At what thickness of a film with (001) faces does the band gap of ZnS (P4_2/mnm) come to 2.7 eV, within 0.1 eV? Calculations with PBE in GPAW 26.7.0 answer this. The structures used here come from an earlier relaxation with r2SCAN. The available settings are limited to 3.8, 7.6, 11.4 and 15.2 Å.

Starting at 11.4 Å, the result is 2.5 eV.

That is too low, and a single run doesn't tell us which way to go, so a second run is made at 3.8 Å. It gives 3.5 eV.

Between 3.8 Å and 11.4 Å the value passes the target. Trying 7.6 Å, inside that range, we get 2.7 eV.

This is close enough to the target, and no further runs are needed.